### Searching crystals of space group Amm2 for a given Debye temperature

This section searches 8 crystals of space group Amm2 for a Debye temperature of 315 K, with a tolerance of 8 K. We compute the Debye temperature of one candidate after another with PET-OMat-S in UPET 0.3.1.

The starting point is the volume per atom of each candidate, which earlier calculations supply as follows.

| candidate | volume per atom (Å³) |
|---|---|
| Ta2WMoN4 | 10.62 |
| Co3Cu3Sn2 | 13.55 |
| Ta2Co4Si3Ge | 13.08 |
| Ni2CuSn | 13.33 |
| Mg5Ag3 | 19.64 |
| HfTa6NbSi8 | 16.32 |
| Mg4GaInAg2S8 | 23.33 |
| Ni2BC | 8.13 |

The choice of the next candidate follows a trend seen in earlier results for crystals of space group Amm2: a larger volume per atom mostly comes with a lower Debye temperature.

We take Ni2BC first and obtain a Debye temperature of 481 K. The value lies above the target. We therefore choose HfTa6NbSi8, with a larger volume per atom of 16.32 Å³, and obtain 319 K. The crystal therefore satisfies the condition, and the search stops here.